**Matching a wanted Young's modulus within crystals of space group R-3m that contain oxygen**

I wanted to find, among 8 crystals of space group R-3m that contain oxygen, one with a Young's modulus of 118.65 GPa give or take 8.00 GPa. Each candidate was calculated in turn with PET-OMat-S+D3(BJ) in UPET. Earlier calculations give the volume per atom of each candidate, listed in the table below.

| candidate | volume per atom (Å³) |
|---|---|
| AlInCu2O4 | 11.9 |
| BaTa2Nb2O11 | 17.1 |
| ScInCu2O4 | 13.3 |
| GaInCu2O4 | 12.5 |
| LuTaO4 | 10.9 |
| TaVO4 | 9.9 |
| Mg3ZnO4 | 9.5 |
| BaNb2P2O11 | 15.0 |

For crystals of space group R-3m that contain oxygen, earlier results show that those with a larger volume per atom mostly have a lower Young's modulus, so I used that to guide the choice. I started with LuTaO4, which gives 303.65 GPa. Since the value is too high, the next choice is BaNb2P2O11, whose volume per atom is larger at 15.0 Å³. The result is 122.99 GPa. So this is the crystal I was looking for.